**Searching among crystals of space group Imm2 that contain oxygen for a target density**

The aim is to find which of 10 crystals of space group Imm2 that contain oxygen has a density of 5.215 g/cm³, within 0.100 g/cm³. The density is calculated for one candidate at a time with CHGNet 0.3.0 in the chgnet package.

The candidates and their known mean atomic masses are listed in the table.

| candidate | mean atomic mass (u) |
|---|---|
| TiZn2Ni2SiO8 | 32.29 |
| TiTa2CrO8 | 49.15 |
| K4ZrCO6 | 29.64 |
| MgAl2Ga2CdO8 | 32.72 |
| BaCaTi2O6 | 36.91 |
| BaSrCuO3 | 56.08 |
| BaSrCdO3 | 64.23 |
| K4HfCO6 | 36.91 |
| AlCoAgO3 | 40.30 |
| BaSrPdO3 | 63.23 |

The choice was guided by earlier results for crystals of space group Imm2 that contain oxygen, among which those with a higher mean atomic mass mostly also have a higher density.

For the first candidate, BaSrPdO3, the result is 6.180 g/cm³. Too high, so a crystal with a lower mean atomic mass is tried: BaSrCuO3, at 56.08 u, which gives 5.722 g/cm³. From a straight line through the last two results, the target should lie at a mean atomic mass of about 48.17 u. TiTa2CrO8, at 49.15 u, is the nearest of those left and gives 7.093 g/cm³. The result of TiTa2CrO8 goes against the rule of thumb and lies further from the target, so the mean atomic mass does not explain everything. The search continues. Since the value is too high, the next candidate is TiZn2Ni2SiO8, with a lower mean atomic mass of 32.29 u. Its result is 5.147 g/cm³. This crystal meets the target within the tolerance, which ended the search after four runs.